Here we look for the pressure at which the mean nearest-neighbour distance of Mo (bcc) equals 2.6786 Å, within 0.0020 Å, based on PBEsol calculations in ABINIT. Runs are available only at the following settings: 0, 3, 6, 9 and 12 GPa.

A first run at 0 GPa yields 2.7133 Å.

The value so far is too high. Since pressure usually brings the atoms closer together, the next setting to try is 3 GPa, and it gives 2.7039 Å.

A linear estimate from the last two runs points to about 11.1 GPa. The run is made at 12 GPa, the nearest available setting, and yields 2.6779 Å.

The result lies within the tolerance, and the search is finished.